# Crystals that contain silicon with a prescribed mean nearest-neighbour distance

Search among 12 crystals that contain silicon for a mean nearest-neighbour distance of 2.40 Å, within 0.03 Å. Each candidate is calculated separately with SG4, using VASP. Known in advance for every candidate: the mean atomic mass.

| candidate | structure | mean atomic mass (u) |
|---|---|---|
| CuSiP2 | I-42d | 38.39 |
| BaSi2 | CdI2 type | 64.50 |
| CuAgSi4Sb6 | Cm | 84.53 |
| MgGa2SiAs4 | I-4 | 61.44 |
| CdCu2SiO4 | Pmn2_1 | 41.45 |
| Cu2HgSiO4 | Pmn2_1 | 52.47 |
| CuAgSi4P6 | Cm | 39.13 |
| ZrTa3Si3Ge | Pm | 98.87 |
| SiO2 | P6_222 | 20.03 |
| ZrSiO4 | I4_1/amd | 30.55 |
| SiGe | Iba2 | 50.36 |
| Si3N4 | P6_3/m | 20.04 |

In earlier results for crystals that contain silicon, the mean atomic mass and the mean nearest-neighbour distance mostly rise together: a higher mean atomic mass, a larger mean nearest-neighbour distance. This trend guides the search among the candidates.

The search begins with Cu2HgSiO4, which gives 1.81 Å. Too low. Next is a crystal with a higher mean atomic mass, namely ZrTa3Si3Ge (98.87 u), which gives 2.52 Å. A line through the last two points meets the target at a mean atomic mass of about 91.03 u. CuAgSi4Sb6, with 84.53 u, lies closest and yields 2.55 Å. The rule of thumb fails for CuAgSi4Sb6, whose result moved away from the target. So the mean atomic mass is not sufficient as a guide, and the search proceeds. Since the value exceeds the target, we move to a lower mean atomic mass and take BaSi2, whose mean atomic mass is 64.50 u. The result is 2.68 Å. Contrary to the rule of thumb, BaSi2 lies further from the target. Hence the mean atomic mass does not decide alone, and the search goes on. Since the value exceeds the target, we move to a lower mean atomic mass and take MgGa2SiAs4, whose mean atomic mass is 61.44 u. The result is 2.42 Å. This crystal meets the target 2.40 Å within the tolerance, so it is the one sought. The search ends after five runs.